Which strain along [1-100] under uniaxial stress gives MgHgSe2 (P3m1) a volume per atom of 27.412 Å³, within 0.009 Å³, is the question here, and calculations with PBEsol in VASP 6.6.1 settle it. Runs are available at -2.25, -1.5, -0.75 and 0 % and at no other settings.

At 0 %, the first calculation yields 27.584 Å³. The current result is too high, and stretching a crystal usually gives it more volume. The next run therefore uses -0.75 % and yields 27.529 Å³. Drawing a straight line through the two latest results puts the target near -2.35 %. At -2.25 %, the closest setting on offer, the result is 27.412 Å³. The value now falls within the tolerance, which ends the search after three runs.

The next table sets out each of these runs in the order in which they were performed.

| strain (%) | volume per atom (Å³) |
|---|---|
| 0 | 27.584 |
| -0.75 | 27.529 |
| -2.25 | 27.412 |